## Matching a specified volume per atom among crystals of space group C2/m

Target: volume per atom of 21.5 Å³, tolerance 0.8 Å³. Candidates: 10 crystals of space group C2/m. Method: PBEsol. Program: CP2K 2026.2. Calculations are made one candidate at a time. The following table gives the mean atomic mass of every candidate, which is available in advance.

| candidate | mean atomic mass (u) |
|---|---|
| Sr2TaBiO6 | 66.1 |
| GaInO3 | 46.5 |
| Sc2InN3 | 41.1 |
| TiSn3Te4S4 | 86.9 |
| Ta2Se5 | 108.1 |
| KHgS | 90.6 |
| Hf3SiO8 | 57.6 |
| Pb5TeSe4 | 147.9 |
| Lu2O3 | 79.6 |
| Pb6Te3Se2S | 151.3 |

Earlier results for crystals of space group C2/m show that those with a higher mean atomic mass mostly have a larger volume per atom. This guides the choice of candidates.

The first candidate is TiSn3Te4S4. Its volume per atom is 27.6 Å³.

Above target. Selecting a lower mean atomic mass: Hf3SiO8, mean atomic mass 57.6 u, result 11.1 Å³.

Joining the last two results by a straight line gives a mean atomic mass of about 76.1 u for the target. The closest candidate left is Lu2O3, at 79.6 u, which yields 12.8 Å³.

Outcome: no match. Expected range of mean atomic mass, derived from the results so far and the search rule: 79.6 u to 86.9 u. Untried candidates within this range: none. Closest computed value: 27.6 Å³, for TiSn3Te4S4. Runs performed: three runs.